Which strain along [1-100] under uniaxial stress gives ZnCdTeSe (P3m1) a band gap of 0.499 eV? The tolerance is 0.008 eV. Runs with PBE in FLEUR settle this. The permitted settings are -4.5, -3, -1.5 and 0 %. Runs at other settings are not possible.

Starting at 0 % gives a value of 0.648 eV. The first setting tried was the outermost one available. The value it produced was too high. Only one direction is left open. The next run uses −1.5 % and returns 0.602 eV. A straight line through the two latest points reaches the target at roughly −4.9 %. The setting −4.5 % comes closest. The run there gives 0.495 eV. The result matches the target of 0.499 eV within the tolerance. The search stops after three runs.